In this part we want to find the thickness of a film with (010) faces at which the density of states near the Fermi level of Pt2Mo (Immm) reaches 0.844 states/eV per atom, within 0.030 states/eV per atom. To answer this we ran calculations with PBE in CP2K. All crystal structures come from an earlier relaxation with PBEsol. Only the settings 3.9, 5.9, 7.9 and 9.8 Å were possible for the runs.

The first run, at 7.9 Å, gives 0.949 states/eV per atom. The value is above the target, but from a single run we do not know in which direction to move. A second run at 5.9 Å gives 1.325 states/eV per atom. We went in the wrong direction there. Switching to the other side, at 9.8 Å, gives 0.837 states/eV per atom. This meets the target of 0.844 states/eV per atom within the tolerance, which ends the search.